# Searching among crystals of space group I-4 for a crystal with a set band gap

I search 11 crystals of space group I-4 for a band gap of 4.1 eV, within 0.2 eV, calculating each candidate in turn with LDA in SIESTA 5.4.2. The table gives the mean nearest-neighbour distance of each candidate, taken from earlier calculations.

| candidate | mean nearest-neighbour distance (Å) |
|---|---|
| ZnGa2Se4 | 2.422 |
| Zr2SiGeO8 | 1.786 |
| Sr2WMoO8 | 1.908 |
| Hf2SiGeO8 | 1.782 |
| Zn2GeSnP4 | 2.353 |
| ZrHfNb2O8 | 2.046 |
| VCu4O4 | 1.859 |
| LiGeBO4 | 1.579 |
| LiAl2AgTe4 | 2.639 |
| BaCaW2O8 | 1.915 |
| CuAg2PS4 | 2.203 |

The choice follows what earlier results show for crystals of space group I-4, namely that the band gap tends to fall as the mean nearest-neighbour distance rises. The first candidate is ZnGa2Se4, with a band gap of 1.5 eV. Since this falls short, the next candidate should have a smaller mean nearest-neighbour distance. I choose BaCaW2O8, at 1.915 Å, and get 4.0 eV. With this crystal the search is complete after two runs.